Question: at which shear strain between [1-100] and [11-20] does the band gap of ZnS (wurtzite) reach 3.763 eV, within 0.006 eV? Calculations with DD-r2SCANH in VASP 6.6.1 answer it. Structure relaxation precedes these calculations and uses HSE06. Runs are possible only at 0, +1.2, +2.4 and +3.6 %.

At 0 %, the first result is 3.800 eV. The first run sits at an end of the available range, and its value is too high. This leaves settings on one side only. The next run uses +1.2 % and gives 3.776 eV. The linear estimate from the last two runs is about +1.8 %. We run at +2.4 %, the closest available setting, and get 3.747 eV. The target, 3.763 eV, falls between two neighbouring settings, +1.2 % and +2.4 %. Neither result lies within the tolerance, so no setting fits. +1.2 % comes nearest with 3.776 eV. By linear interpolation, the target corresponds to about +1.7 %.

In order of execution, the runs are as follows.

```
strain (%)  band gap (eV)
0                   3.800
1.2                 3.776
2.4                 3.747
```